Goal: a mean nearest-neighbour distance of 2.673 Å for LiCl (rock salt), within 0.020 Å, set by share of Cl replaced by I. All runs are PBEsol calculations in ABINIT. Permitted settings for the runs are 0, 25, 50, 75 and 100 %. Intermediate values are not available.

Starting at 0 % gives 2.535 Å.
The opening run at the end of the available range fell short of the target. With one side excluded, 50 % is tried next. It gives 2.754 Å.
A straight-line estimate gives about 32 %. The nearest setting, 25 %, yields 2.673 Å.
The result lies within the tolerance, and no further runs are needed.